## Selecting a crystal from crystals that contain arsenic by its band gap

In this section I try to find which of 15 crystals that contain arsenic has a band gap of 2.66 eV to within 0.10 eV, calculating the band gap of one candidate after another with revPBE in GPAW. The crystal structures used here had already been relaxed with PBEsol before these calculations were carried out. The following table gives the mean atomic mass of each candidate, which was known before the search.

| candidate | mean atomic mass (u) |
|---|---|
| Ga10Sb7As2P (Pm) | 86.5 |
| In2AsP (F-43m) | 83.9 |
| AlGa2AsP2 (P3m1) | 50.5 |
| Al3SbAsP (Cm) | 51.4 |
| Al3As2P (Imm2) | 43.6 |
| In12BiSb2As3P6 (P1) | 93.4 |
| In2AsP (P-4m2) | 83.9 |
| InAs (zinc blende) | 94.9 |
| Na4NiPdAs4 (C2/m) | 55.7 |
| LiAsP3HO10 (C2) | 21.0 |
| AlGa3AsP3 (Cm) | 50.5 |
| BaPd2As2 (C2/m) | 100.0 |
| Ga2AsP (P3m1) | 61.3 |
| In2AsP (R3m) | 83.9 |
| Ga10SbAs2P7 (Pm) | 59.3 |

Among crystals that contain arsenic, previous results suggest that when the mean atomic mass is higher, the band gap is mostly smaller, so this relation was used to select candidates.

I started with InAs, and its band gap comes out as 0.00 eV. The value is below the target, so the search moves to a candidate with a lower mean atomic mass. This is Al3As2P, whose mean atomic mass is 43.6 u, and it gives 1.48 eV. The result is too low, which points to a lower mean atomic mass. The next candidate is therefore LiAsP3HO10, with a mean atomic mass of 21.0 u, and it gives 4.43 eV. This brings the search to an end without a result. The computed values and the rule behind the search point to a mean atomic mass from 21.0 u to 43.6 u for the crystal we want, and the list of untried candidates contains nothing in that window. The closest we came was Al3As2P, at 1.48 eV.